## Selecting a crystal from crystals that contain aluminium by its formation energy

The aim is to find, among 10 crystals that contain aluminium, a crystal with a formation energy of -0.836 eV/atom, accepted within 0.040 eV/atom. Each candidate is calculated separately with SevenNet-l3i5, using SevenNet.

Before the search begins, the mean nearest-neighbour distance of each candidate is taken from earlier calculations and listed in the table that follows.

```
candidate	mean nearest-neighbour distance (Å)
AlBSbAs (R3m)	2.260
TiAlCoCu (Pmm2)	2.454
AlGa5N6 (Cm)	1.945
Al3GaPN3 (Pm)	1.963
AlGaInP3 (Imm2)	2.422
NbAlO4 (P2_1/c)	1.897
LiAlNi4Se8 (F-43m)	2.431
AlAuO3 (C2/c)	1.956
AlRe2B2 (Cmmm)	2.142
Al5NiPt4 (P3m1)	2.516
```

For crystals that contain aluminium, earlier results indicate that the formation energy is mostly higher where the mean nearest-neighbour distance is larger. The search uses this to decide which candidate to try.

For the first candidate, LiAlNi4Se8, the calculation gives -0.396 eV/atom. Because the value is too high, the search turns to AlBSbAs, which has a smaller mean nearest-neighbour distance (2.260 Å). The calculation gives 0.040 eV/atom. Contrary to the rule of thumb, AlBSbAs lies further from the target than the previous candidate. This shows that the mean nearest-neighbour distance is not the only factor, and the search goes on. To bring the value down, the next candidate should have a smaller mean nearest-neighbour distance. The choice is Al3GaPN3, at 1.963 Å, which gives -0.827 eV/atom. The search is complete after three runs, because this crystal matches the target within the tolerance.